For CdP2 (Pna2_1), where does the maximum zone-centre phonon frequency without LO shift hit 459.04 cm⁻¹, to within 1.00 cm⁻¹, as we vary the biaxial strain in the (001) plane? We find out with PET-OMat-S in UPET. We're limited here, because the only settings available for a run are -2.4, -1.2, 0, +1.2 and +2.4 %.

The first run is at +1.2 %, and it comes out at 443.89 cm⁻¹.

That is too low, and from a single run we can't tell which way to move, so the second run goes at 0 %. It gives 449.22 cm⁻¹.

A straight line through the last two runs reaches the target at about -2.2 %. The nearest setting we can use is -2.4 %, and it gives 458.60 cm⁻¹.

That result is within the tolerance, and the search ends.